The question here is which of 10 sheets that contain tin has an electron affinity of 5.2 eV, to within 0.1 eV. We calculate the electron affinity for one candidate at a time with LDA in VASP. Before these calculations, all structures had been relaxed using PBE+D3(BJ). From previous calculations, the band gap of each candidate is as follows.

| candidate | form | band gap (eV) |
|---|---|---|
| SnSe2 | 3 layers | 0.54 |
| TiSnSe4 | single layer | 0.00 |
| ZrSnSe3S | single layer | 0.68 |
| Pt2SnSe6 | single layer | 0.93 |
| PtSnS4 | 3 layers | 0.97 |
| Hf2TiSnS8 | single layer | 0.54 |
| HfSnS4 | single layer | 0.17 |
| SnO | single layer | 2.93 |
| ZrSn3Se8 | 2 layers | 0.20 |
| ZrHfSnSe6 | 2 layers | 0.21 |

Among sheets that contain tin, a larger band gap has mostly gone with a smaller electron affinity in earlier results. We use this to choose the next candidate.

The search begins with Hf2TiSnS8, giving 6.0 eV. Since the value is too high, a crystal with a larger band gap comes next. That is PtSnS4, at 0.97 eV, and it yields 5.2 eV. The result meets the target of 5.2 eV, so this is the crystal we wanted.